**Pressure required for a target minimum direct gap in W2Te3Se (P-3m1)**

W2Te3Se (P-3m1): the pressure is sought at which the minimum direct gap equals 0.77 eV within 0.01 eV. Runs use rev-vdW-DF2 in VASP. Structures: relaxed with PBE+D3(BJ) prior to these calculations. Runs are available only at 0, 1, 2 and 4 GPa.

First run, at 1 GPa: 0.73 eV.

Below target, direction not yet known. A second run at 0 GPa yields 0.68 eV.

A straight line through the last two runs reaches the target at about 1.8 GPa. The nearest available setting, 2 GPa, gives 0.77 eV.

The target was 0.77 eV. This result is within tolerance, and the search stops here.

The following table lists each of the runs above in the order in which they were carried out.

| pressure (GPa) | minimum direct gap (eV) |
|---|---|
| 1 | 0.73 |
| 0 | 0.68 |
| 2 | 0.77 |